For Zr2Al2O7 (C2/m), we search for the pressure that brings the lattice parameter b to 7.05 Å, within 0.02 Å. Each run uses PBEsol in VASP. Only the settings 0, 4, 8 and 12 GPa are available for a run, and the search stays within them.

A first run at 12 GPa returns 6.85 Å. The current result is too low. Since pressure usually shortens the lattice parameters, the next run moves to 4 GPa, which gives 7.04 Å. That is close enough to the target of 7.05 Å, and the search ends here.